## Finding the pressure at which Mg2Pb (antifluorite) reaches a chosen volume per atom

This part asks at which pressure the volume per atom of Mg2Pb (antifluorite) comes to 24.394 Å³, with a tolerance of 0.200 Å³. To answer this, calculations were run with PBEsol in GPAW. Only a fixed set of settings is available for the runs, namely 0, 2, 4 and 8 GPa.

The first run, at 0 GPa, gives 26.415 Å³.

At this stage the value is too high. Since pressure lowers the volume per atom, the search moved to 2 GPa, and the calculation there gave 25.235 Å³.

The last two results suggest, using a straight line, that the target lies at about 3.4 GPa. The run at 4 GPa, the nearest available setting, gives 24.297 Å³.

With this value inside the tolerance, the search is finished.